At what pressure is the lattice parameter b of In3Ag3Sn2 (Pmm2) equal to 6.0915 Å, within 0.0200 Å? PET-OMAD-S calculations in UPET give the answer. The search is limited to 0, 1, 2 and 4 GPa, as runs at other settings are not possible.

The search starts at 0 GPa, with a result of 6.2350 Å. 1 GPa comes next, because pressure usually shortens the lattice parameters and the value so far is too high. It gives 6.1805 Å. By a straight line through the last two points, the target lies at about 2.6 GPa. 2 GPa is the nearest setting and gives 6.1296 Å. The last step moved toward the target but fell short. A run further on, at 4 GPa, gives 6.0433 Å. Between 2 GPa and 4 GPa the result crosses 6.0915 Å, yet neither setting lands within the tolerance. No setting in between is available. The nearest result is 6.1296 Å, from 2 GPa. Interpolating linearly gives about 2.9 GPa.